### Dependence of the volume per atom of Ga2O3 (C2/m) on strain along [010] under uniaxial stress

Using GFN1-xTB in tblite, we search for the strain along [010] under uniaxial stress at which Ga2O3 (C2/m) has a volume per atom of 11.13 Å³, to within 0.01 Å³. Calculations are available only at -1, 0, +1 and +2 %.

A first run at 0 % returns 11.18 Å³. The value so far is too high. Since stretching a crystal usually gives it more volume, the next run used -1 %, which gave 11.13 Å³. The value of 11.13 Å³ at -1 % meets the target. In total, two runs were needed.